Searching crystals of space group I4/mmm for a chosen mean nearest-neighbour distance

The search covers 12 crystals of space group I4/mmm, looking for one with a mean nearest-neighbour distance of 2.712 Å, within 0.040 Å. Each candidate is calculated separately with PBE in VASP. For each candidate, the table below gives its mean atomic mass, which is known beforehand.

| candidate | mean atomic mass (u) |
|---|---|
| BaNi2P2 | 63.33 |
| Ta4VC5 | 83.48 |
| YAu2 | 160.95 |
| ZnIr2C2 | 94.77 |
| Cs2NaBiI6 | 125.92 |
| PdIr2 | 163.62 |
| CaPb2Cl6 | 74.13 |
| TaGa2Ag | 107.07 |
| HfTi2CN2 | 52.37 |
| TiGa3 | 64.26 |
| CsAuI3 | 142.12 |
| Sr4TaNbAl2O12 | 43.51 |

A pattern from earlier results for crystals of space group I4/mmm helps here: those whose mean atomic mass is higher mostly have a mean nearest-neighbour distance that is larger.

The first candidate is CaPb2Cl6, with a mean nearest-neighbour distance of 2.790 Å.

The value is above the target, so the next choice is TiGa3, with a lower mean atomic mass of 64.26 u, and it gives 2.688 Å.

That matches the target of 2.712 Å within the tolerance, so the search ends with this crystal.